The mean nearest-neighbour distance of Ta2NbN3 (P-62m) should come to 2.0776 Å, within 0.0007 Å. I searched for the pressure that does this, using PBEsol in Quantum ESPRESSO. Keep in mind that the settings are limited to 0, 2, 4 and 8 GPa.

First I tried 8 GPa. The result was 2.0673 Å. The value is too low. From physics, pressure usually brings the atoms closer together. So the next run uses 2 GPa. The result is 2.0780 Å. This lies within the tolerance of the target. The search took two runs.